Screening aluminium-doped crystals that contain oxygen by maximum gap near the Fermi level

Calculations with VASP 6.6.1, using PBE, are performed candidate by candidate in order to find which of 14 aluminium-doped crystals that contain oxygen has a maximum gap near the Fermi level of 1.7 eV, within 0.1 eV.

The change in volume per atom of every candidate is already known from previous calculations. The values are as follows.

| candidate | crystal structure | defect | change in volume (%) |
|---|---|---|---|
| MgZn2O3 | P3m1 | Al-doped, cell of 36 atoms | -0.181 |
| MgZn4CdO6 | P3m1 | Al-doped, cell of 36 atoms | -0.490 |
| MgZn3CdO5 | R3m | Al-doped, cell of 40 atoms | -1.899 |
| ZnGeO3 | R-3 | Al-doped, cell of 40 atoms | -0.655 |
| Zn2CdO3 | P3m1 | Al-doped, cell of 24 atoms | -3.612 |
| ZrHfGe2O8 | I-4 | Al-doped, cell of 24 atoms | -0.222 |
| Mg2ScGa3O8 | Cm | Al-doped, cell of 28 atoms | -1.317 |
| Si2N2O | Cmc2_1 | Al-doped, cell of 30 atoms | 2.075 |
| MgCdC2O6 | R-3 | Al-doped, cell of 40 atoms | 2.178 |
| MgZnO2 | R3m | Al-doped, +3% biaxial strain in the (0001) plane, cell of 28 atoms | -0.050 |
| Mn3Zn2O8 | P6_3mc | Al-doped, cell of 26 atoms | -2.098 |
| In2CdO4 | spinel | Al-doped, cell of 28 atoms | -3.474 |
| Y2TaNbO8 | C2 | Al-doped, cell of 24 atoms | -1.281 |
| Sc2Si2O7 | C2/m | Al-doped, cell of 33 atoms | 1.458 |

In earlier results for aluminium-doped crystals that contain oxygen, the changes in volume per atom and maximum gaps near the Fermi level have mostly risen together, a larger change in volume per atom usually meaning a larger maximum gap near the Fermi level. The selection follows this pattern. Starting with Al-doped MgZn2O3, one obtains a maximum gap near the Fermi level of 1.1 eV. To raise the result, a candidate with a larger change in volume per atom is needed, and Al-doped MgZnO2 (-0.050 %) is calculated next, giving 1.6 eV. The target of 1.7 eV is matched to within the tolerance, and the search among the crystals stops here.